# Search among crystals of space group Cm for a specified minimum direct gap

From a set of 8 crystals of space group Cm, a crystal with a minimum direct gap of 0.619 eV (tolerance 0.050 eV) is sought. The calculations are carried out with LDA in GPAW, for one candidate at a time. All structures used here were previously relaxed with PBE+D3(BJ). Each candidate is listed below with its previously known mean atomic mass.

```
candidate   mean atomic mass (u)
In6Se5S                     93.0
Al6Se5S                     49.1
W3MoSe3S5                   87.1
Bi3SbTe6                   151.4
Al2GaInSe6                  71.2
In4Se3S                     91.0
Br2Cl3F3                    40.4
Ga6Se5S                     70.4
```

In earlier results for crystals of space group Cm, those with a higher mean atomic mass have, for the most part, a smaller minimum direct gap. The selection of candidates takes this into account.

1. Al6Se5S is taken as the starting candidate, and its minimum direct gap is found to be 1.504 eV.
2. Too high, so In4Se3S is tried next, with a higher mean atomic mass of 91.0 u. Its result is 0.158 eV.
3. From the last two results, a linear estimate suggests a mean atomic mass of about 76.6 u. The nearest candidate still available is Al2GaInSe6, with a mean atomic mass of 71.2 u. It returns 0.550 eV.
4. A linear estimate from the two most recent results places the target near a mean atomic mass of 67.7 u. The closest remaining candidate is Ga6Se5S (70.4 u), which yields 0.702 eV.

After four runs, the search is closed without a result. The rule used to select candidates, taken together with the values already computed, places the required mean atomic mass between 70.4 u and 71.2 u. No untried candidate lies in this range. Of the crystals examined, Al2GaInSe6 came nearest, with 0.550 eV.